The aim here is to find the biaxial strain in the (001) plane that gives TaVF (Cm) a Fermi velocity of 3.43 ×10⁵ m/s, within 0.03 ×10⁵ m/s. All runs use RPBE, in VASP 6.6.1. The geometry of each crystal was relaxed beforehand, using LDA. Values can be obtained at 0, +1, +2 and +3 %, but not in between.

The first setting is 0 %. It gives 3.80 ×10⁵ m/s. Too high a result at the end of the range leaves only one direction open. The first run gave such a result. The next run therefore uses +1 %. It yields 3.56 ×10⁵ m/s. A straight line through the last two runs reaches the target at about +1.5 %. The nearest setting available is +2 %. It gives 3.41 ×10⁵ m/s. This lies close enough to the target of 3.43 ×10⁵ m/s. The search stops after three runs.